# Finding the strain along [001] under uniaxial stress at which Pb2SeS (P4/mmm) reaches the wanted uniaxial stress

Using PBEsol in ABINIT 10.8.3, I looked for the strain along [001] under uniaxial stress that brings the uniaxial stress of Pb2SeS (P4/mmm) to -3.052 GPa, to within 0.300 GPa. I should say that runs are possible at -2, -1, +1 and +2 % and at nothing in between.

The first run was at +2 %, with a result of 2.444 GPa.

The value so far is too high. Since more stretching needs more tensile stress, the next setting belongs on the side that corrects this, so I tried +1 %, which gives 1.296 GPa.

The linear estimate from the two latest runs is about -2.8 %. At -2 %, the nearest setting available, the result was -3.123 GPa.

That meets the target within the tolerance, so there was no need to go further. In all, the search used three runs.